The target for ZrO2 (P4_2/nmc) is a volume per atom of 11.295 Å³, within 0.020 Å³. The setting to find is the pressure, and PBE calculations in CP2K are used for it. Calculations can be done at 0, 2.5, 5 and 7.5 GPa and at no other setting.

At 7.5 GPa, the result is 11.138 Å³. So far the result is too low. We know that pressure lowers the volume per atom. That points to 2.5 GPa, which gives 11.444 Å³. Drawing a straight line through the last two results gives roughly 4.9 GPa. The nearest setting we can use is 5 GPa, and it gives 11.292 Å³. That is within the tolerance, so the search stops here.